Selection of crystals that contain selenium by effective hole mass

Which of 11 crystals that contain selenium has an effective hole mass of 1.004 mₑ, to within 0.030 mₑ? To answer this, the effective hole mass is calculated for individual candidates in turn, using r2SCAN in the unnamed code. The candidates and their minimum direct gap, as obtained in earlier calculations, are listed in the table below.

\begin{tabular}{lrr}
\hline
candidate & structure & minimum direct gap (eV) \\
\hline
BaNa2SiSe4 & I-42m & 2.7 \\
Zn3CdTe2Se2 & P3m1 & 0.4 \\
LiAlCd2Se4 & I-42m & 2.2 \\
ZnCd4Te3Se2 & R3m & 0.7 \\
Sc3AgAs2Se2 & P-4m2 & 1.7 \\
Cd5Te2Se2S & R3m & 0.5 \\
BeCd5Se3S3 & P3m1 & 1.1 \\
Zn3SeS2 & Imm2 & 2.3 \\
YBiSeO2 & Cmcm & 2.4 \\
Cd2TeSe & Cm & 0.8 \\
MgZn2Se3 & P3m1 & 2.1 \\
\hline
\end{tabular}

For crystals that contain selenium, earlier results indicate that the effective hole mass is mostly larger where the minimum direct gap is larger. This trend is used to select the next candidate.

1. Starting with BeCd5Se3S3, the calculation yields an effective hole mass of 0.403 mₑ.
2. Since the result falls short of the target, the next candidate should have a larger minimum direct gap. This is BaNa2SiSe4 (2.7 eV), which gives 1.023 mₑ.

The crystal sought has thus been found after two runs.